The task is to find the biaxial strain in the (0001) plane at which the mean nearest-neighbour distance of ZnSe (wurtzite) reaches 2.4898 Å, to within 0.0004 Å. Calculations with PBE in GPAW are used to answer it. For this study, calculations are possible at 0, +1, +2 and +3 % and at no other setting.

The first run, at 0 %, gives 2.4794 Å. The value so far is too low. Since stretching a crystal usually moves its atoms apart, the next setting is +2 %, on the side this indicates. It gives 2.4895 Å. That is within tolerance. The required setting is +2 %, giving 2.4895 Å against a target of 2.4898 Å, found in two runs.